# Matching a desired maximum zone-centre phonon frequency without LO shift within a set of crystals that contain nickel

Which of 12 crystals that contain nickel has a maximum zone-centre phonon frequency without LO shift of 373.80 cm⁻¹, within 10.00 cm⁻¹? To find out, we calculate the maximum zone-centre phonon frequency without LO shift of one candidate after another with SevenNet-l3i5 in SevenNet 0.13.0. To guide the choice, the table below gives the known mean atomic mass of every candidate.

\begin{tabular}{lr}
\hline
candidate & mean atomic mass (u) \\
\hline
AlNiAg (R3m) & 65 \\
NiPtSn2 (Pnnm) & 123 \\
Fe2Ni8PdPt (Pm) & 74 \\
CoNi2Pt (Pmmm) & 93 \\
Ni3Ag2AuSn2 (Pmm2) & 103 \\
HfTiNiSi2 (I-4m2) & 68 \\
Ni5GeAs (P4/mmm) & 63 \\
MnFe2NiB2 (Cmm2) & 41 \\
CoNiRu2 (Pmmm) & 80 \\
Li2AlNiO4 (C2/m) & 20 \\
GaNiCuPd (F-43m) & 75 \\
Al4NiCu (P4/mmm) & 38 \\
\hline
\end{tabular}

Earlier results for crystals that contain nickel show that those with a higher mean atomic mass mostly have a lower maximum zone-centre phonon frequency without LO shift. This guides the choice of the next candidate.

The search begins with MnFe2NiB2. Its calculated maximum zone-centre phonon frequency without LO shift is 557.63 cm⁻¹.

That is above the target, so we choose CoNiRu2, whose mean atomic mass of 80 u is higher. It gives 265.77 cm⁻¹.

Following a straight line through the last two results, the target should lie near a mean atomic mass of 66 u. The closest remaining candidate, AlNiAg at 65 u, gives 379.89 cm⁻¹.

This crystal is the one sought, and the search ends with three runs in total.